# Selecting from crystals of space group Amm2 that contain phosphorus by Debye temperature

Which of 9 crystals of space group Amm2 that contain phosphorus has a Debye temperature of 346.2 K? A deviation of up to 8.0 K is accepted. The Debye temperature is computed with SevenNet-0 in SevenNet 0.13.0, for one crystal after another. The table below gives the known mean nearest-neighbour distance of each candidate. The values are taken from earlier calculations.

| candidate | mean nearest-neighbour distance (Å) |
|---|---|
| In4As3P | 2.62 |
| CdSnP2 | 2.53 |
| Ta2Nb2WMoP6 | 2.49 |
| In4SbP3 | 2.61 |
| TaNbWP3 | 2.49 |
| Ta2NbP3 | 2.54 |
| Al4As3P | 2.43 |
| Ga4As3P | 2.43 |
| Sr2Pd4BiAsP2 | 2.66 |

Earlier results for crystals of space group Amm2 that contain phosphorus show that those with a larger mean nearest-neighbour distance mostly have a lower Debye temperature. This guides the choice of candidates.

The first candidate is In4SbP3. Its Debye temperature comes out as 206.1 K.

The target is higher than this result. The next choice is TaNbWP3, whose mean nearest-neighbour distance is smaller, at 2.49 Å. It gives 351.3 K.

Its result matches the target of 346.2 K within the tolerance. This crystal is the one sought.